## On the thickness of a hydrogen-capped film with (001) faces required for a given electron affinity of Si (diamond)

At what thickness of a hydrogen-capped film with (001) faces does the electron affinity of Si (diamond) reach 3.75 eV, to within 0.02 eV? This question is addressed here by calculations with PBEsol in GPAW. The set of settings at which calculations were possible is limited to 5.4, 6.8, 8.2 and 9.5 Å.

At 6.8 Å, the initial run yields 3.68 eV. The result falls short of the target, but one run alone does not show which way to move. A second run at 8.2 Å gives 3.75 eV. With this result inside the tolerance, the search is complete after two runs.